K2SnBiAsS6 (P3): biaxial strain in the (0001) plane needed for a given minimum direct gap

K2SnBiAsS6 (P3), minimum direct gap. Want 1.807 eV, within 0.010 eV. Will scan biaxial strain in the (0001) plane. r2SCAN calculations in GPAW 26.7.0. We can compute at 0, +1, +2 and +3 % and at no other settings.

At +1 % the value is 1.739 eV. Too low. One run does not show which way to go. Second run at +2 %: 1.659 eV. A line through the last two points hits the target near +0.2 %. Closest option is 0 %. Got 1.812 eV. This is within the tolerance of the target. The search ends.